## MgCu4Sn (F-43m): pressure required for a specified lattice parameter a

The lattice parameter a of MgCu4Sn (F-43m) depends on the pressure, and PBEsol runs in SIESTA 5.4.2 are used to find where it reaches 6.976 Å, within 0.010 Å. Runs are available only at the following settings: 0, 4, 8 and 16 GPa.

The search starts at 4 GPa, where the result is 6.901 Å.

The result is too low, and because pressure usually shortens the lattice parameters, the search moves to 0 GPa. This run gives 6.973 Å.

This value is close enough to the target, and the search stops here.